We searched among 9 crystals of space group I-4m2 for one with a degree of spin polarisation near the Fermi level of 44 %, within 2 %, calculating the degree of spin polarisation near the Fermi level of one candidate at a time with PBEsol in GPAW 26.7.0. Before these calculations, the crystal structures had been relaxed with PBE.

The known mean atomic mass of each candidate is given below.

```
candidate  mean atomic mass (u)
TiNbO4                     34.1
MnFePt2                   125.2
ZrTiCoSi2                  50.8
FeCoPt2                   126.2
CeCuAgGe2                  91.4
FeCoPd2                    81.9
Li2MnFeO4                  23.6
FeCoNi2                    58.0
Li2CrFeO4                  23.2
```

Earlier data on crystals of space group I-4m2 showed a higher mean atomic mass mostly paired with a higher degree of spin polarisation near the Fermi level. The next candidate was chosen with this in mind.

1. A first run was made for FeCoPd2, giving 72 %.
2. Since the last result was too high, a candidate with a lower mean atomic mass was taken. For Li2MnFeO4 (23.6 u), 44 % was obtained.

The calculation for Li2MnFeO4 gave 44 %, which was within the tolerance, so the search ended there.